### Matching a wanted refractive index among crystals of three elements

The task: find, among 14 crystals of three elements, a crystal whose refractive index comes within 0.06 of 2.51. The unnamed code computes one candidate after the other with PBEsol.

From earlier calculations, the band gap of each candidate is known. The values are as follows.

| candidate | band gap (eV) |
|---|---|
| CuBSe2 (I-42d) | 1.4 |
| Be4Se3O (P-43m) | 1.4 |
| Zn2SeS (Pmn2_1) | 1.5 |
| SrMg2F6 (P-3m1) | 6.0 |
| CdSiO3 (R-3) | 2.5 |
| BaNb6O16 (Amm2) | 1.7 |
| Si3Ge3N8 (Pm) | 3.2 |
| LiAgCl2 (Pmmn) | 2.0 |
| Al5GaAs6 (Pmm2) | 1.3 |
| MgTiO3 (R3c) | 3.5 |
| CdTiO3 (R-3) | 3.0 |
| CsBaI3 (cubic perovskite) | 3.5 |
| TaAgO3 (cubic perovskite) | 1.6 |
| Cs2BrCl (P4/mmm) | 4.7 |

The search draws on a trend in earlier results for crystals of three elements. Those with a larger band gap mostly show a lower refractive index.

We begin with CdSiO3, which gives 2.05.

The result falls short. The next candidate, Al5GaAs6, has a smaller band gap of 1.3 eV and yields 3.18.

A straight line through the last two results puts the target at a band gap of about 2.0 eV. Of the remaining candidates, LiAgCl2 comes nearest with 2.0 eV, and it gives 2.03.

A linear estimate places the target at a band gap of about 1.7 eV. The candidate nearest to that is BaNb6O16, at 1.7 eV, and it gives 2.56.

This is the crystal the search is after, found after four runs.